# Finding the biaxial strain in the (001) plane at which HfTa2Nb2N5 (I4mm) reaches a given volume per atom

In this exercise we look for the biaxial strain in the (001) plane at which HfTa2Nb2N5 (I4mm) has a volume per atom of 10.588 Å³, within 0.020 Å³. The calculations are done with PBEsol in the unnamed plane-wave code. We are restricted to the settings -0.75, 0, +0.75 and +1.5 %, and no other runs can be performed.

A first calculation at 0 % yields 10.716 Å³. At this stage the value is too high. It is known that stretching a crystal usually gives it more volume, and so the setting -0.75 % should bring the value closer to the target. The run gives 10.593 Å³. The result is within the tolerance of the target, so we stop here, having made two runs.